The density of Ba2HfTiO6 (P4/mmm) and the biaxial strain in the (110) plane needed to reach a given value

For Ba2HfTiO6 (P4/mmm), we look for the biaxial strain in the (110) plane that brings the density to 7.008 g/cm³, allowing a deviation of 0.010 g/cm³, and we do so by running CHGNet 0.3.0 calculations in the chgnet package. In answering this, we are restricted to the settings at which a run can be made, namely -1.6, -0.8, 0, +0.8 and +1.6 %.

The search opens with a run at 0 %, which gives 7.072 g/cm³. To correct a value that is too high, we use the fact that stretching a crystal usually lowers its density. It points to +0.8 % as the next setting, for which we find 7.003 g/cm³. Since this is within the tolerance of the target, the search ends at this point. Between the runs, interpolation puts the point of exactly 7.008 g/cm³ near +0.742 %.